# Finding the share of B replaced by Al that gives BaGeB2O6 (R-3) a set gap between filled and empty levels

At which share of B replaced by Al would the gap between filled and empty levels of BaGeB2O6 (R-3) come to 4.280 eV, within 0.050 eV? We answered this with PBEsol runs in the unnamed plane-wave code. The available runs covered 0, 7.14, 12.5 and 25 % and no other settings.

At 25 %, the first result was 3.291 eV.

Because the first run, at an extreme setting, already gave a value that was too low, the search could only move in one direction. 12.5 % came next and gave 3.971 eV.

Following a straight line through the previous two runs to about 6.8 %, we ran at the nearest setting, 7.14 %, and obtained 4.114 eV.

From a straight line through the last two points, the target lay at about 0.9 %. The run at 0 %, the nearest setting, gave 4.254 eV.

It was within the tolerance, so the search stopped there.